**Search for a prescribed formation energy among crystals that contain potassium**

Using VASP with r2SCAN, we screen 12 crystals that contain potassium one by one for a formation energy of -2.54 eV/atom within 0.10 eV/atom. The mean nearest-neighbour distance of each candidate is known from earlier calculations, as listed below.

```
candidate	structure	mean nearest-neighbour distance (Å)
KGaF4	I-4m2	1.950
K2SnI6	Fm-3m	3.146
KAlC2O6	R-3	1.490
KSn2As2	R-3m	2.833
CsKS2	P-62m	2.723
K2PtCl6	Fm-3m	2.581
K2ZrMoO6	P4/mmm	2.136
K3Ta2NbB2O12	Amm2	1.841
KScTi2O6	P4/mmm	2.060
K3P	P6_3/mmc	3.299
KLaZrSnO6	I-4	2.176
KNbS3	R3m	2.497
```

Guided by earlier results, in which crystals that contain potassium with a larger mean nearest-neighbour distance mostly show a higher formation energy, the search proceeds accordingly.

We start with CsKS2, whose formation energy comes out as -1.11 eV/atom. To lower the result, the next candidate has a smaller mean nearest-neighbour distance: KGaF4 at 1.950 Å, yielding -2.89 eV/atom. Linear estimation suggests a mean nearest-neighbour distance of about 2.102 Å. Among those left, K2ZrMoO6 (2.136 Å) is closest, with a result of -2.60 eV/atom. This crystal fulfils the requirement, and the search is complete after three runs.